## Dependence of the in-plane stress of CuF2 (P4_2/mnm) on the biaxial strain in the (001) plane

For CuF2 (P4_2/mnm), the biaxial strain in the (001) plane is varied until the calculated in-plane stress equals -2.1 GPa within 0.2 GPa. All runs use PBEsol in the unnamed code. Calculations are available only at the settings -2.4, -1.2, +1.2 and +2.4 %.

The search begins at -1.2 %, where the result is -1.0 GPa. It is established that more stretching needs more tensile stress. Since the value so far is too high, the search moved to -2.4 %, where the calculation gave -2.2 GPa. This meets the target of -2.1 GPa within the tolerance, and the search concludes after two runs.